# Identification of a crystal with a specified formation energy among crystals that contain aluminium

The task was to find which of 14 crystals that contain aluminium has a formation energy of −2.7877 eV/atom, within 0.0900 eV/atom. The formation energy was calculated for one candidate at a time with PBE in GPAW.

Previously calculated mean nearest-neighbour distances of the candidates are listed below.

```
candidate           mean nearest-neighbour distance (Å)
VAlCoCu (P4mm)                                   2.5025
SrTiAl2O6 (R32)                                  1.9205
AlN (rock salt)                                  2.0389
MgAl2Cu (Cmcm)                                   2.5466
LaAlPbO4 (I4mm)                                  2.1161
ZrAlB4 (Pmmm)                                    1.9890
Al3GaAsP3 (Amm2)                                 2.4045
AlSb (wurtzite)                                  2.6899
Al3CoNiIr (P4mm)                                 2.5171
BaZrAl4Ge4 (P2/m)                                2.6376
Al5Sb2AsP2 (C2)                                  2.4643
Li2AlGaGe2 (F-43m)                               2.6081
TaAl3 (P4/mmm)                                   2.8079
AlGaS3 (C2/m)                                    2.3296
```

Previous results for crystals that contain aluminium had shown that a larger mean nearest-neighbour distance was mostly accompanied by a higher formation energy, and the next pick was based on this.

Al3GaAsP3 was calculated first. Its formation energy came out at −0.5448 eV/atom. Since the value exceeded the target, SrTiAl2O6 was chosen for its smaller mean nearest-neighbour distance of 1.9205 Å. The result was −2.7476 eV/atom. The requirement was met, and no further crystals were examined.